### Volume per atom of SrF2 (fluorite) as a function of biaxial strain in the (001) plane

Sought: the biaxial strain in the (001) plane that gives SrF2 (fluorite) a volume per atom of 14.948 Å³, within 0.040 Å³. All runs were made with LDA in GPAW. No settings other than -1.5, 0, +1.5 and +3 % were considered in the calculations.

First, a run at 0 % is performed, giving 15.194 Å³. The next run used −1.5 %, which gave 14.933 Å³. This setting was chosen on the side indicated by physics, since stretching a crystal usually gives it more volume and the preceding value was too high. The target 14.948 Å³ is thereby reached within the tolerance, and no further runs were made.